### Finding the pressure that gives CdNiO4 (Amm2) a chosen volume per atom

The task is to find the pressure at which CdNiO4 (Amm2) has a volume per atom of 9.88 Å³, within 0.05 Å³, using PBE+D3(BJ) in VASP 6.6.1. Calculations are available only at 0, 5, 10 and 15 GPa.

Starting at 0 GPa, the value is 10.79 Å³. 5 GPa comes next and gives 10.43 Å³. It was chosen because the value so far is too high and pressure lowers the volume per atom. The target is still further on, so 10 GPa comes next. It gives 10.12 Å³. By a straight line through the last two points the target lies at about 13.9 GPa. The run at 15 GPa, nearest to it, gives 9.85 Å³. That is close enough to 9.88 Å³. The search needed four runs in all.